At which biaxial strain in the (001) plane does the volume per atom of ThO2 (fluorite) reach 14.71 Å³, within 0.04 Å³? Calculations with PBEsol in VASP answer this. The available settings are -2, -1, 0, +1 and +2 %, and no other values can be run.

Starting at 0 %, we obtain 14.33 Å³.

It is known that stretching a crystal usually gives it more volume. Since the value so far is too low, this points the search toward +2 %, and that setting gives 14.73 Å³. This is within the tolerance of the target, so the search ends here.